We search 14 crystals that contain oxygen for a band gap of 1.3 eV, within 0.2 eV, and calculate the band gap for one candidate at a time with PBE+D3(BJ) in Quantum ESPRESSO. The following table gives the mean atomic mass for each candidate, which is known before the search.

| candidate | structure | mean atomic mass (u) |
|---|---|---|
| MgCuO2 | P4/mmm | 29.96 |
| ZnO | P6_3/mmc | 40.69 |
| LiLaO2 | P4/mmm | 44.46 |
| SiO2 | I-4m2 | 20.03 |
| Na2SnH6O6 | R-3 | 17.78 |
| AuSO3 | P2_1/m | 55.41 |
| GeSnCO | P3m1 | 54.84 |
| AuO2 | fluorite | 76.32 |
| HgSO4 | Pmn2_1 | 49.44 |
| LiIO4 | I4_1/a | 32.97 |
| BeSO4 | I-4 | 17.51 |
| MgZnSn2O4 | P4mm | 48.89 |
| Li2MgO2 | P-3m1 | 14.04 |
| GeO2 | P6_222 | 34.88 |

Earlier results for crystals that contain oxygen show that those with a higher mean atomic mass mostly have a smaller band gap. I use this to guide the choice.

The search opens with Na2SnH6O6, which gives 3.4 eV. This is above the target, so we pick a crystal with a higher mean atomic mass next: GeO2, with a mean atomic mass of 34.88 u. It gives 3.1 eV. Since the last value is too high, the next candidate is MgZnSn2O4, with a higher mean atomic mass of 48.89 u. We obtain 1.4 eV. That is close enough to 1.3 eV, and the search ends with this crystal.